### Search among crystals of three elements for a given density

Target: a density of 5.104 g/cm³, within 0.100 g/cm³, among 8 crystals of three elements. Calculations run one candidate at a time, with r2SCAN in VASP.

The mean atomic mass is already known for every candidate and is listed below.

```
candidate  structure  mean atomic mass (u)
Ru2SiGe       P4/mmm                 75.71
Zr3TiN4       I4/mmm                 47.20
Ga8Sb7P         P3m1                 90.07
Sc4Al3N7         R3m                 25.63
Si5Sn2C3          Cm                 41.39
TaFeO4          C2/m                 50.13
MgCdO2         I-42d                 42.18
HfMoO5            Cm                 50.63
```

In crystals of three elements, mean atomic mass is a useful guide, since earlier results mostly pair a higher mean atomic mass with a higher density.

Starting with Zr3TiN4: 6.797 g/cm³. Since the value is too high, Sc4Al3N7 is tried next for its lower mean atomic mass of 25.63 u. It gives 4.221 g/cm³. That is below the target, so the next candidate should have a higher mean atomic mass: Si5Sn2C3, whose mean atomic mass is 41.39 u. It gives 4.336 g/cm³. Since the value is too low, MgCdO2 is tried next for its higher mean atomic mass of 42.18 u. It gives 5.040 g/cm³. Close enough to 5.104 g/cm³, so this crystal is the one looked for.